The question here is which number of layers brings the band gap of GeS (Pnma) to 1.41 eV, with a tolerance of 0.02 eV. The runs were done with vdW-DF-cx in VASP. Before these calculations, all structures had been relaxed with rev-vdW-DF2. We can run the calculations at 1, 2, 3 and 4 layers, and at no other settings.

At 3 layers, the first result is 1.34 eV.
The result lies too low. A single run shows no direction, so we add one at 2 layers, giving 1.41 eV.
The result lies within the tolerance, and the search is done after two runs.